The question is at which biaxial strain in the (001) plane the in-plane stress of Nb3AsP2 (C2) reaches −7.4 GPa, to within 0.7 GPa. We answer it by calculation with r2SCAN in VASP 6.6.1. The calculations are limited to a fixed set of settings, namely -1.6, -0.8, +0.8 and +1.6 %, and no values in between are available.

The first calculation is done at +0.8 %. It gives 3.2 GPa. The value so far is too high. Since more stretching needs more tensile stress, the next setting should lie on the side this indicates, and so we take −0.8 %, which gives −3.6 GPa.

If we draw a straight line through the last two points, it meets the target near −1.69 %. We take −1.6 %, the closest setting we have, and obtain −7.4 GPa. This result is within the tolerance, so the search is finished.

Set out in sequence, the runs just described are as follows.

```
strain (%)  in-plane stress (GPa)
0.8                           3.2
−0.8                         −3.6
−1.6                         −7.4
```